Question: which of 9 crystals with the half-Heusler structure has a minimum direct gap of 1.615 eV, within 0.040 eV? The minimum direct gap is calculated for one candidate at a time, with LAK in VASP. The table below gives the mean nearest-neighbour distance of the candidates as found in earlier calculations.

```
candidate,mean nearest-neighbour distance (Å)
HfAlAu,2.723
SrHF,2.527
LiGaSi,2.560
TiPtSi,2.556
LuNiSb,2.731
TaRuBi,2.751
HfNiGe,2.546
TiCoSb,2.565
HfNiSn,2.668
```

Earlier results for crystals with the half-Heusler structure show that those with a larger mean nearest-neighbour distance mostly have a smaller minimum direct gap. This guides the choice.

1. For HfNiGe, taken first, the minimum direct gap is 1.732 eV.
2. The result is above target. Next comes TiPtSi, whose mean nearest-neighbour distance is larger at 2.556 Å, and it gives 2.120 eV.
3. The result for TiPtSi moved away from the target, against the rule of thumb. So the mean nearest-neighbour distance is not all that counts. Since the value is too high, a crystal with a larger mean nearest-neighbour distance is chosen next. This is LiGaSi, with 2.560 Å, and it gives 1.633 eV.

Match found. The search ends with this crystal.